## Screening of tin-doped crystals that contain selenium for a target maximum gap near the Fermi level

The objective was a maximum gap near the Fermi level of 1.268 eV, within 0.040 eV, from one of 9 tin-doped crystals that contain selenium. Candidates were calculated one after another in VASP with r2SCAN.

Values of change in volume per atom for all candidates, taken from previous calculations, were as follows.

| candidate | crystal structure | defect | change in volume (%) |
|---|---|---|---|
| ZnSe | wurtzite | Sn-doped, cell of 36 atoms | 1.58 |
| InTlSe2 | I4/mcm | Sn-doped, cell of 32 atoms | 0.27 |
| AlCdAsSe | R3m | Sn-doped, cell of 28 atoms | 2.88 |
| Na3AsSe3 | R3c | Sn-doped, cell of 28 atoms | 0.86 |
| Al3CuAs2Se2 | P-4m2 | Sn-doped, cell of 32 atoms | 2.20 |
| Sb3AsSe3 | R3m | Sn-doped, cell of 28 atoms | −1.08 |
| AlGaAg2Se4 | I-4 | Sn-doped, cell of 32 atoms | 2.61 |
| LiGa2CuSe4 | I-4 | Sn-doped, cell of 32 atoms | 2.69 |
| CdPbSe2 | P6_3mc | Sn-doped, cell of 32 atoms | −0.25 |

The choice was guided by earlier results for tin-doped crystals that contain selenium, among which a larger change in volume per atom mostly went with a smaller maximum gap near the Fermi level.

1. The search started with Sn-doped LiGa2CuSe4, which gave 0.644 eV.
2. Too low. The next candidate, Sn-doped Na3AsSe3, had a smaller change in volume per atom (0.86 %) and gave 1.043 eV.
3. By linear estimate, the target corresponded to a change in volume per atom of about −0.17 %. Sn-doped CdPbSe2 was the closest remaining match at −0.25 % and gave 1.285 eV.

This crystal satisfied the criterion, and the search was closed.